We search 10 crystals of space group I4/mmm for a band gap of 2.406 eV, within 0.200 eV, running PBE0@PBE in GPAW on a single candidate at each step. All calculations use structures relaxed beforehand with r2SCAN.

We already know the mean atomic mass of each candidate. The values follow.

| candidate | mean atomic mass (u) |
|---|---|
| Cs2SnPbBr4Cl2 | 98.2 |
| CsAuI3 | 142.1 |
| ZnCd2Br4F2 | 72.0 |
| CsAuBr3 | 113.9 |
| Li3ICl2 | 36.4 |
| CaO2 | 24.0 |
| Ca4CCl4 | 34.9 |
| CaS2 | 34.7 |
| CaSe2 | 66.0 |
| Ba4Sb2O | 115.5 |

For crystals of space group I4/mmm, earlier results indicate that the mean atomic mass and the band gap mostly move in opposite directions. The search therefore picks candidates by their mean atomic mass. A calculation on CaS2 opens the search and returns 2.925 eV. This is too high, so the next candidate has a higher mean atomic mass: Li3ICl2, at 36.4 u. It gives 6.301 eV. The result for Li3ICl2 increases the distance to the target, against expectation from its mean atomic mass. The search proceeds with other candidates. To bring the result down toward the target, we choose a higher mean atomic mass: Ba4Sb2O with 115.5 u, giving 1.855 eV. From a straight line through the two latest points, the target lies at a mean atomic mass of about 105.7 u. Among the rest, Cs2SnPbBr4Cl2 with 98.2 u is closest. It returns 2.207 eV. This crystal matches the target of 2.406 eV, so no further candidate is needed.